At what share of N replaced by C does HfN (rock salt) reach a volume per atom of 12.300 Å³, within 0.040 Å³? Calculations with PET-OMat-S in UPET 0.3.1 can answer that, as follows. Of all the settings one might want, only 0, 25, 50, 75 and 100 % can actually be computed.

At 25 % the result is 11.881 Å³. Too low so far. To see which way the value moves, a second run at 75 % is needed, and it gives 12.305 Å³. So 75 % does the job, giving 12.305 Å³. That took two runs altogether.